Using SCAN in GPAW, we seek the biaxial strain in its plane for which the minimum direct gap of GeSnSe4 (single layer) comes to 0.53 eV, allowing a tolerance of 0.01 eV. Before these calculations, the structures had been relaxed with PBEsol. Runs were possible at -2.4, -1.2, 0, +1.2 and +2.4 % and at no other settings, which limits the question to these points.

The first run, at 0 %, gives 0.60 eV. Since the value is too high and one point gives no direction, we try -2.4 % next, which yields 0.46 eV. From the last two runs, a linear estimate puts the target at roughly -1.2 %. At -1.2 %, the closest setting available, the result is 0.54 eV. This lies within the tolerance, so the search ends here.

Each run described in this section appears in the table below, arranged in the order in which it was made.

| strain (%) | minimum direct gap (eV) |
|---|---|
| 0 | 0.60 |
| -2.4 | 0.46 |
| -1.2 | 0.54 |